For ScAlSi2O7 (C2), the in-plane stress depends on the biaxial strain in the (100) plane. The aim is to find the setting that gives 3.72 GPa within a tolerance of 0.40 GPa, and PBE calculations in VASP are used for this. Only a limited set of settings is available for the calculations, namely -1.5, -0.75, +0.75 and +1.5 %.

The first run, at -1.5 %, gives -3.78 GPa. The next setting is fixed by the observation that more stretching needs more tensile stress. As the present value is too low, the run is made at +0.75 %. It gives 1.85 GPa. Drawing a straight line through the two most recent results places the target at about +1.50 %. The calculation is carried out at +1.5 %, the setting closest to this, giving 3.65 GPa. The required value, 3.72 GPa, is reproduced within the tolerance, and the search is concluded.